For La2S2O (Pnma) I looked for the share of S replaced by Se that gives a density of 5.87 g/cm³, accepting a deviation of up to 0.04 g/cm³. The calculations were done with PBEsol in VASP 6.6.1. For this check, calculations are possible at 0, 12.5, 50, 75 and 100 % only, and I cannot add intermediate settings.

At 50 % the result is 5.77 g/cm³. That is too low, and one run does not tell me which direction to go, so I tried 0 % next. It gives 5.35 g/cm³. The change went the wrong way, so the next setting is 100 %, on the opposite side. It yields 6.13 g/cm³. A straight line through the last two runs reaches the target at about 67 %. The nearest available setting is 75 %, which gives 5.87 g/cm³. This value is acceptable, and I stopped the search.